This search concerns Zn2TeSe (P-4m2) and its volume per atom. The target is 25.4 Å³, with a tolerance of 0.1 Å³. The setting to vary is the biaxial strain in the (001) plane, and the runs use Stillinger-Weber in LAMMPS. Calculations are available only at -3.6, -2.4, -1.2 and 0 %.

We begin with a run at -3.6 %. This gives 24.9 Å³.
The last value was too low. It is known that stretching a crystal usually gives it more volume. We therefore try -1.2 %. With this setting the result is 25.4 Å³.
This is within the tolerance of the target. The search stops here.